Target: a density of states near the Fermi level of 0.367 states/eV per atom ± 0.010 states/eV per atom for Ba2RuPbO6 (P4/mmm). Setting varied: biaxial strain in the (001) plane. Method: PBEsol, run in GPAW 26.7.0. The accessible settings are limited to -2.4, 0, +1.2 and +2.4 %.

Starting at 0 %, the result is 0.215 states/eV per atom. This is too low, and one run does not show which way to go. A second run at -2.4 % gives 0.361 states/eV per atom. That is within the tolerance. The search stops here, after two runs.